Calculations with LDA in VASP 6.6.1 are used to find the strain along [001] under uniaxial stress at which TiSnS4 (I-4) has a transverse strain of -1.453 %, within 0.100 %. Runs are restricted to -3, -1.5, +1.5 and +3 %.

At +1.5 %, a value of -0.725 % is obtained in the first run. Because a crystal that is stretched in one direction usually shrinks across it, and the value so far is too high, the search was moved to +3 %. A value of -1.414 % was found. This lies within the tolerance of the target, and the search is stopped here.